Goal: a volume per atom of 23.115 Å³ (tolerance 0.700 Å³) among 14 crystals of space group C2/m. Method: PBE in the unnamed plane-wave code, one candidate per run.

The table below lists the mean atomic mass of each candidate, which was already known.

| candidate | mean atomic mass (u) |
|---|---|
| FePd | 81 |
| NbAlO4 | 31 |
| SnO2 | 50 |
| LaLuSc2Al4O12 | 35 |
| BiAs | 142 |
| Nb3CN2 | 53 |
| Ti5TlSe8 | 77 |
| HfRuPb2O6 | 79 |
| Ni3Ru4 | 83 |
| Na3WMo2O6 | 45 |
| KYAg8 | 99 |
| AlGaO3 | 29 |
| SnPbTe2 | 145 |
| Ge2SnTe3 | 108 |

Earlier results for crystals of space group C2/m show that those with a higher mean atomic mass mostly have a larger volume per atom. I use this to guide the choice.

I began with LaLuSc2Al4O12, whose volume per atom I calculated as 11.554 Å³. Since the value falls short of the target, I took Ni3Ru4, whose mean atomic mass is higher at 83 u. The result was 12.595 Å³. To bring the value up, I picked BiAs, with a higher mean atomic mass (142 u), and got 29.426 Å³. From a straight line through the last two results, the target lies at a mean atomic mass of about 120 u. The run for Ge2SnTe3, the nearest remaining candidate at 108 u, gave 29.042 Å³. Since the value exceeds the target, I took KYAg8, whose mean atomic mass is lower at 99 u. The result was 22.815 Å³. That matches the target of 23.115 Å³ within the tolerance, so this is the crystal I was after.